I searched 12 crystals of four elements for a mean nearest-neighbour distance of 2.5775 Å, allowing 0.0300 Å. The calculations were made with r2SCAN in the unnamed code, one candidate after another. Each candidate's mean atomic mass, known in advance, is given below:

```
candidate    structure  mean atomic mass (u)
YSc4InN6            C2                 38.97
Y2ScAlN4          R-3m                 38.22
AlInSbAs            Pm                 84.62
Al10Ni3PtRh         Pm                 49.59
Li4Cd2CS2       P4/mmm                 36.52
Al2Ga3InN6        P3m1                 38.50
TiW2CN2          P-6m2                 75.93
HfTi2TaN4         Pmm2                 63.90
In2CuAgTe4         I-4                113.93
Ba2NaTa3O10     P4/mmm                 62.53
Cd2PbSe2S        P-3m1                103.67
NiCuAg4Sb2        Pmm2                 99.65
```

For crystals of four elements, earlier results indicate that the mean nearest-neighbour distance is mostly larger where the mean atomic mass is higher. The choice of candidates followed this.

I began with Al10Ni3PtRh, whose mean nearest-neighbour distance came out as 2.4546 Å.

Since this falls short of the target, I turned to a crystal with a higher mean atomic mass, namely Ba2NaTa3O10 (62.53 u), and obtained 2.1008 Å.

Contrary to the rule of thumb, Ba2NaTa3O10 moved the result away from the target. The mean atomic mass clearly does not decide the matter alone, and the search went on. As the value was too low, I moved to Cd2PbSe2S, whose mean atomic mass of 103.67 u is higher. It gave 2.8469 Å.

The last two results, taken on a straight line, point to a mean atomic mass of about 88.82 u. With 84.62 u, AlInSbAs comes nearest of the remaining candidates, and its result was 2.5778 Å.

That result identifies the crystal I was looking for, and no further candidates were examined.